Which of 11 crystals that contain carbon has a mean nearest-neighbour distance of 2.196 Å, within 0.020 Å? The mean nearest-neighbour distance is calculated with PBE in VASP, one candidate at a time. The mean atomic mass is already known for each candidate and is listed below.

```
candidate         mean atomic mass (u)
TaSiC2 (P3m1)                       58
TiAlWC (P6_3mc)                     68
Mn3InC (Pm-3m)                      58
WC (rock salt)                      98
NbWC (R3m)                          96
CaGeCO (P3m1)                       35
BaV2C2 (P4mm)                       53
Hf5P4C (I4/m)                      103
Si3GeSnC3 (P3m1)                    39
Hf4CN3 (Pm-3m)                      96
YZnTlC2 (P-4m2)                     77
```

Earlier results for crystals that contain carbon show that those with a higher mean atomic mass mostly have a larger mean nearest-neighbour distance. This guides the choice of candidates.

The search begins with NbWC. Its mean nearest-neighbour distance is calculated as 2.147 Å. The result falls short of the target, so the search turns to a higher mean atomic mass. With Hf5P4C, whose mean atomic mass is 103 u, the value is 2.438 Å. This is too high, so a crystal with a lower mean atomic mass is taken next: WC, whose mean atomic mass is 98 u. It gives 2.192 Å. This lies within the tolerance of the target, and the crystal is the one looked for. The search ends after three runs.